**Matching a required volume per atom within a set of crystals that contain barium**

Among 13 crystals that contain barium, a crystal with a volume per atom of 12.2 Å³ (tolerance 1.0 Å³) was sought. Each candidate was calculated in turn with PBEsol in Quantum ESPRESSO.

The table below gives the known mean atomic mass for every candidate.

| candidate | structure | mean atomic mass (u) |
|---|---|---|
| BaCuSF | P4/nmm | 63.0 |
| Ba2TeS | R-3m | 108.6 |
| Ba3SrTe4 | Pm-3m | 126.3 |
| Ba2NiMoS6 | Fm-3m | 62.2 |
| Ba2SbCl | R-3m | 108.0 |
| Ba3Al2Sn2 | Immm | 100.5 |
| BaPt5 | P6/mmm | 185.5 |
| BaSrWMoO6 | P4mm | 60.1 |
| BaSrNCl | R3m | 68.6 |
| Ba3PbTe4 | Pm-3m | 141.2 |
| BaZnCO3F2 | P6_3/m | 37.6 |
| BaSi2 | P4_332 | 64.5 |
| BaCd3O4 | Pm-3m | 67.3 |

The choice was guided by earlier results for crystals that contain barium, among which a higher mean atomic mass mostly went with a larger volume per atom. A first calculation for Ba2NiMoS6 returned 20.6 Å³. The value was above the target. BaZnCO3F2 followed, with a lower mean atomic mass of 37.6 u, and yielded 12.4 Å³. The requirement was met, and no further crystals were examined.